## Search for a target Young's modulus among crystals of space group Cmmm

Which of 11 crystals of space group Cmmm has a Young's modulus of 344 GPa, to within 7 GPa? The Young's modulus is obtained candidate by candidate from SevenNet-l3i5+D3(BJ) calculations in SevenNet.

Each candidate's volume per atom has been determined in earlier calculations. The values are as follows.

| candidate | volume per atom (Å³) |
|---|---|
| ScTaO4 | 12.0 |
| SiGeO4 | 8.6 |
| SiGeSn2O8 | 10.5 |
| ZrGeO4 | 11.4 |
| ZrHfO4 | 12.9 |
| GePbO4 | 12.0 |
| Sc2TaNbO8 | 12.1 |
| RbHf2AlS4O2 | 20.4 |
| TiSiO4 | 9.2 |
| HfGeO4 | 11.1 |
| GeSnO4 | 11.0 |

Earlier results for crystals of space group Cmmm show that those with a larger volume per atom mostly have a lower Young's modulus. This trend guides the choice of candidates.

The search begins with ZrHfO4, whose Young's modulus comes out as 236 GPa.

This is too low, so a crystal with a smaller volume per atom is taken next: SiGeO4, whose volume per atom is 8.6 Å³. It gives 392 GPa.

A straight line through the last two results places the target at a volume per atom of about 9.9 Å³. Of the remaining candidates, SiGeSn2O8 comes closest (10.5 Å³) and gives 290 GPa.

A linear estimate from the last two results puts the target near a volume per atom of 9.5 Å³. The nearest remaining candidate is TiSiO4, at 9.2 Å³, which yields 342 GPa.

This crystal thus meets the target of 344 GPa within the tolerance and ends the search after four runs.